This search goes through 8 crystals that contain sodium, one at a time, until one shows an electronic permittivity of 2.196 within 0.300. Method: PBE in the unnamed code.

Earlier calculations give the band gap of every candidate:

| candidate | structure | band gap (eV) |
|---|---|---|
| Na4LiF5 | I4/mmm | 6.12 |
| Na3CuI4 | P-43m | 2.14 |
| K2Na2GeSe4 | Fddd | 1.45 |
| Na4LiBr5 | I4/mmm | 4.07 |
| Na3CuBr4 | P-43m | 1.73 |
| NaLi2Bi3S6 | C2/m | 1.45 |
| Na2LiBi3S6 | C2/m | 1.43 |
| Na4GeCS6 | Cm | 1.27 |

For crystals that contain sodium, earlier calculations found a lower electronic permittivity mostly where the band gap is larger. The next candidate is picked on that basis. The search begins with K2Na2GeSe4, whose electronic permittivity is 4.462. That is too high, so the next candidate should have a larger band gap: Na4LiBr5, with 4.07 eV, which gives 2.916. Since the value is too high, Na4LiF5 is tried next for its larger band gap of 6.12 eV. It gives 1.889. Target 2.196 not reached. The rule behind the search and the results to date point to a band gap between 4.07 eV and 6.12 eV. No untried candidate lies there. The closest result came from Na4LiF5, with 1.889.